### The volume per atom of Cu3Sn (Pmmn) as a function of pressure

The question for Cu3Sn (Pmmn) is which pressure puts its volume per atom at 13.78 Å³, allowing 0.05 Å³ either way. We find out with MACE-MPA-0 calculations in MACE. The settings available for the runs were 0, 3, 6 and 9 GPa, and no others.

We start at 0 GPa, which gives 14.43 Å³.

The value so far is too high. Since pressure lowers the volume per atom, the next setting should lie on the side that corrects this, so we try 6 GPa, which gives 13.76 Å³.

With this result inside the tolerance, we can stop the search.